Target: a maximum atomic spin moment of 1.9 μB ± 0.1 μB, among 10 films with (101) faces that contain arsenic. Each maximum atomic spin moment is calculated individually with PBEsol in VASP. Known values of mean nearest-neighbour distance from earlier calculations are collected here for all candidates.

| candidate | crystal structure | film | mean nearest-neighbour distance (Å) |
|---|---|---|---|
| SrFe2As2(101) | I4/mmm | 11.1 Å | 2.44 |
| CaCo2As2(101) | I4/mmm | 11.0 Å | 2.38 |
| SrCo2As2(101) | I4/mmm | 11.1 Å | 2.42 |
| BaFe2As2(101) | I4/mmm | 3.7 Å | 2.51 |
| CsFe2As2(101) | I4/mmm | 7.2 Å | 2.54 |
| EuCo2As2(101) | I4/mmm | 7.4 Å | 2.39 |
| LaCo2As2(101) | I4/mmm | 3.7 Å | 2.37 |
| KFe2As2(101) | I4/mmm | 7.1 Å | 2.49 |
| BaCr2As2(101) | I4/mmm | 3.8 Å | 2.57 |
| RbFe2As2(101) | I4/mmm | 3.6 Å | 2.54 |

Previous results for films with (101) faces that contain arsenic show mean nearest-neighbour distance and maximum atomic spin moment rising together in most cases, with a larger mean nearest-neighbour distance usually paired with a larger maximum atomic spin moment. This guides the selection. We start with BaFe2As2(101). Its maximum atomic spin moment comes out as 2.1 μB. The result is above the target. We move to a smaller mean nearest-neighbour distance and try KFe2As2(101) (2.49 Å), which gives 2.2 μB. Contrary to the rule of thumb, KFe2As2(101) moved the result away from the target. The mean nearest-neighbour distance alone does not decide. Since the value is too high, we choose SrCo2As2(101), whose mean nearest-neighbour distance is smaller at 2.42 Å. The result is 0.0 μB. Too low. The next candidate, SrFe2As2(101), has a larger mean nearest-neighbour distance of 2.44 Å and gives 1.9 μB. With this result, the sought crystal is found and the search is complete.